Biaxial strain in the (0001) plane required for a chosen band gap in Mg2Cd3Te5 (R3m)

Target: a band gap of 0.96 eV for Mg2Cd3Te5 (R3m), to within 0.02 eV, by varying the biaxial strain in the (0001) plane. Calculations were done with PBEsol in VASP 6.6.1. We can carry out calculations at 0, +0.8, +1.6 and +2.4 %, and at no other settings.

We started at 0 %, which gives 1.06 eV. Starting from an extreme setting gave a value above the target. That leaves only the settings on one side, and +0.8 % comes next, at 1.05 eV. That step went the right way but not far enough, so we moved on to +1.6 %, which gives 1.01 eV. A straight line through the last two runs reaches the target at about +2.60 %. The nearest available setting is +2.4 %, which gives 0.93 eV. 0.96 eV falls between the results for +1.6 % and +2.4 %, two adjacent settings, but neither result is within the tolerance, so no setting qualifies. The best is +2.4 %, with 0.93 eV. A straight line between them meets the target at roughly +2.10 %.